Finding the share of Si replaced by Ga that gives Si5Ge (Pm) the right lattice parameter c

This search looks for the share of Si replaced by Ga that brings the lattice parameter c of Si5Ge (Pm) to 9.5482 Å, to within 0.0030 Å, using MACE-MPA-0 in MACE. Because runs can only be performed at 0, 2.5, 5 and 10 %, the question comes down to choosing among these settings.

A first calculation at 5 % yields 9.5602 Å.

This result is above the target, and one run alone cannot show which way the setting should move, so the next run is made at 2.5 %, giving 9.5470 Å.

That is within the tolerance, so the search ends there, after two runs.

Between the runs, the value would hit exactly 9.5482 Å at about 2.73 %.